Finding the biaxial strain in the (0001) plane at which Si3Ge5 (R3m) reaches a target mean nearest-neighbour distance

This section seeks the biaxial strain in the (0001) plane that brings the mean nearest-neighbour distance of Si3Ge5 (R3m) to 2.3869 Å, within 0.0020 Å. The calculations are done with Tersoff in LAMMPS 22 Jul 2025. Only the settings -1.5, 0, +1.5 and +3 % were available for the runs.

First, 0 % is tried, giving 2.4010 Å. It is known that stretching a crystal usually moves its atoms apart. With the present value too high, the next run therefore uses -1.5 %, which yields 2.3859 Å. This is within the tolerance, so the search ends here.